Target: a surface energy of 1.396 J/m² for SrTaNO2 (Pmc2_1), within 0.001 J/m². The thickness of a film with (010) faces is varied. Runs use MACE-MPA-0 in MACE. Runs are available only at 5.7, 11.5, 17.2 and 23 Å.

Starting at 17.2 Å gives 1.399 J/m². The value is above the target. With one run the direction is not known, so the second run is at 5.7 Å. Result: 0.989 J/m². The target lies between the results at 5.7 Å and 17.2 Å. So the next run is at 11.5 Å, between them. It gives 1.396 J/m². This is within the tolerance. The search ends.